**In2AgSn2 (Fmm2): the pressure required for a prescribed lattice parameter c**

The aim was to find the pressure that brings the lattice parameter c of In2AgSn2 (Fmm2) to 25.118 Å, within a tolerance of 0.030 Å, on the basis of PBEsol calculations carried out in VASP. Runs can be carried out only at 0, 1, 2 and 4 GPa, with no intermediate settings.

The search starts at 0 GPa with a result of 25.409 Å.

With the current value too high, the choice of the next setting follows from the fact that pressure usually shortens the lattice parameters. Accordingly, 1 GPa is calculated next and yields 25.270 Å.

The linear estimate based on the last two runs is about 2.1 GPa, and the closest setting that can be used, 2 GPa, gives 25.137 Å.

The run at 2 GPa gives 25.137 Å and thus meets the target, which completes the search after three runs.